The aim here is to find the biaxial strain in the (0001) plane at which the density of Al2Ni2Cu3 (R3m) comes to 7.310 g/cm³, within 0.020 g/cm³. Each step is a PBEsol calculation run in Quantum ESPRESSO 7.5. Since calculations could be done at -3, -2, -1 and 0 % only, the question must be answered among these values.

At −2 %, the starting point, the result is 7.417 g/cm³.

The value so far is too high. Since stretching a crystal usually lowers its density, the next setting to try is −1 %, which gives 7.316 g/cm³. This lies within the tolerance, so 7.310 g/cm³ counts as reached after two runs in total.